### Worked example: the biaxial strain in the (11-20) plane at which ZnSiN2 (R-3m) reaches a given minimum direct gap

At what biaxial strain in the (11-20) plane does the minimum direct gap of ZnSiN2 (R-3m) reach 2.73 eV, to within 0.02 eV? We answer this with calculations using PBE in CP2K 2026.2. All geometries were taken from earlier relaxations with PBEsol. It should be borne in mind that the computations are limited to -2, -1, 0, +1 and +2 %.

We begin at -1 % and obtain 2.91 eV. We are above the target, but with only one point we cannot say which way to move. A run at -2 % gives 2.95 eV. The last step went the wrong way, so the next run is on the other side, at 0 %. It gives 2.87 eV. Not far enough yet, although the direction is right. A run further on, at +1 %, returns 2.74 eV. This lies within the tolerance, so we are finished after four runs.